This search finds the pressure for which Cr4AlCuS8 (F-43m) reaches a density of 4.18 g/cm³, with a tolerance of 0.02 g/cm³. Runs use SevenNet-0 in SevenNet. Runs are possible only at 0, 3, 6, 9 and 12 GPa.

A first calculation at 3 GPa yields 3.85 g/cm³.

The current value is too low, and pressure raises the density. The search therefore moves to 6 GPa. The result there is 3.97 g/cm³.

A straight-line estimate gives about 11.2 GPa. The nearest setting, 12 GPa, yields 4.17 g/cm³.

The target is met within the tolerance, which ends the search.